The task is to find, among 13 point defects in crystals that contain selenium, a crystal with a change in volume per atom of −4.5 %, within 0.1 %. The change in volume per atom is computed for one candidate after another, using rev-vdW-DF2 in VASP 6.6.1. Before starting, we collect the distance to the site's neighbours of each candidate. These results come from earlier calculations and appear in the table below.

| candidate | crystal structure | defect | mean distance to neighbours (Å) |
|---|---|---|---|
| GaTlTeSe | R3m | Bi-doped, cell of 28 atoms | 2.7348 |
| MoSeS | P-3m1 | 25% Sb | 2.8739 |
| WMoSe4 | P-6m2 | Fe-doped, cell of 24 atoms | 2.4670 |
| TaMoSe4 | P-3m1 | 12.5% Bi | 3.0850 |
| MoTeSe | P-6m2 | 12.5% As | 2.5588 |
| Pt3Se5S | P3m1 | In-doped, cell of 36 atoms | 2.6753 |
| HfTiTe2Se2 | Pm | As-doped, cell of 24 atoms | 2.5938 |
| WTeSe | Pnnm | As-doped, cell of 24 atoms | 2.5742 |
| HfSn4Se10 | P-3m1 | 8.33% Bi | 2.8759 |
| CuSe2O5 | C2/c | Fe-doped, cell of 32 atoms | 1.9841 |
| GaSe | P-6m2 | 6.25% Ir | 2.4168 |
| W2Te2SeS | P3m1 | 12.5% Sb | 2.7932 |
| TiPtTe2Se2 | Pm | S-doped, cell of 24 atoms | 2.4298 |

We can use a trend found in earlier results for point defects in crystals that contain selenium. In these crystals, the change in volume per atom is mostly larger where the distance to the site's neighbours is larger. That guides our choice.

First we take MoTeSe with 12.5% As. Its change in volume per atom is −1.3 %. We are above the target. We therefore move to a smaller distance to the site's neighbours. The candidate GaSe with 6.25% Ir has 2.4168 Å and gives −4.5 %. The result agrees with the target −4.5 % within the tolerance. The search ends with this crystal after two runs.